### The maximum zone-centre phonon frequency without LO shift of crystals of space group C2/m that contain selenium: a search for a given value

Among 16 crystals of space group C2/m that contain selenium, a crystal with a maximum zone-centre phonon frequency without LO shift of 324 cm⁻¹ within 6 cm⁻¹ is sought. The candidates are calculated one after another with MACE-MPA-0 in MACE. For all candidates the mean atomic mass is available beforehand, as given below.

| candidate | mean atomic mass (u) |
|---|---|
| Li5TaSe5 | 55.50 |
| Ge3PbTe2Se2 | 104.78 |
| Pb6SeS5 | 123.54 |
| Mg3ZnSe4 | 56.77 |
| Ge5Se3S2 | 66.42 |
| Pb2SeS | 131.36 |
| Cd4TeSeS2 | 90.04 |
| Sr2TaAlSe6 | 85.70 |
| Mg6ZnCdSe8 | 59.71 |
| AlInSe3 | 75.74 |
| Ca4SeCI2 | 63.14 |
| Pt3Te2Se4 | 128.48 |
| Mg5ZnSe6 | 55.06 |
| Mg3Zn2Se5 | 59.85 |
| In3Au5Se4 | 137.10 |
| NbCuSe3 | 78.67 |

In earlier results for crystals of space group C2/m that contain selenium, crystals with a higher mean atomic mass were mostly found to have a lower maximum zone-centre phonon frequency without LO shift, and this was taken into account in choosing the next candidate.

1. A value of 283 cm⁻¹ is found for the first candidate, Mg3ZnSe4.
2. To raise the result, a crystal with a lower mean atomic mass is selected: Mg5ZnSe6 (55.06 u). Its calculation yields 323 cm⁻¹.

This crystal meets the target within the tolerance and is thus the one being looked for.